# Finding the biaxial strain in the (0001) plane at which W2Mo2Se5S3 (P3m1) reaches a target volume per atom

The task is set for W2Mo2Se5S3 (P3m1). At which biaxial strain in the (0001) plane does its volume per atom come to 19.25 Å³, within 0.04 Å³? Calculations with MACE-MPA-0+D3(BJ) in MACE 0.3.16 are used to answer this. Only the settings -3, -2, -1 and 0 % are available for runs.

The first run is made at 0 %. It gives 19.51 Å³. −2 % is chosen next. The reason is that the current value is too high and stretching a crystal usually gives it more volume. The run at −2 % gives 18.95 Å³.

From a linear estimate, the target is expected near −0.9 %. So −1 % is used, as the closest setting. The result is 19.23 Å³. The target of 19.25 Å³ is therefore reached within the tolerance. The search stops here.

The following table shows all runs described so far. Earlier runs are placed first.

```
strain (%)  volume per atom (Å³)
0                          19.51
−2                         18.95
−1                         19.23
```